For VMn (CsCl type), the thickness of a film with (110) faces is sought that gives a mean nearest-neighbour distance of 2.4260 Å to within 0.0040 Å. Each setting is evaluated with PET-MAD-S 1.6 in UPET. Because the runs were restricted to 4, 8, 11.9 and 15.9 Å, intermediate settings are not considered here.

A first calculation is made at 4 Å and gives 2.3527 Å. Because the opening run at the extreme end of the range already produced a value below the target, the search could move in one direction only. At 8 Å the result was 2.4062 Å. Since the last step did not go far enough, the setting is moved further in the same direction, to 11.9 Å, where the result is 2.4189 Å. The direction of the last step was correct, but the target was not reached. Continuing to 15.9 Å gives 2.4287 Å. Since the target of 2.4260 Å is met within the tolerance, the search stops here.